### A crystal with a chosen band gap, picked from crystals that contain nitrogen

Question: which of 11 crystals that contain nitrogen has a band gap of 4.38 eV, within 0.20 eV? The band gap is calculated with r2SCAN+rVV10 in VASP, one candidate at a time. Structures were relaxed with LDA before these calculations.

Known mean atomic mass for each candidate:

```
candidate     structure  mean atomic mass (u)
CuAsN2            I-42d                  41.6
Y3AlGaIn3N8          Cm                  51.2
AlN           NiAs type                  20.5
KNO3               Pnma                  20.2
Sc2AlIn3N6         C2/m                  45.4
Si2GeN4              Pm                  26.4
TiTaN2           P4/mmm                  64.2
YScN2              R-3m                  40.5
Hf3V2CN4           R-3m                  70.5
Sc2AlGaIn2N6         C2                  41.7
Sc2AlInN4          Pmm2                  36.0
```

For crystals that contain nitrogen, earlier results indicate that the band gap is mostly smaller where the mean atomic mass is higher. The search uses this to decide which candidate to try. The first candidate is AlN. Its band gap is 5.75 eV. That is too high. So the next candidate has a higher mean atomic mass: Sc2AlInN4, with 36.0 u. It gives 1.62 eV. Linear estimate: a mean atomic mass of about 25.6 u. Nearest remaining candidate: Si2GeN4, with 26.4 u. Result: 4.38 eV. This is the crystal searched for. The search ends.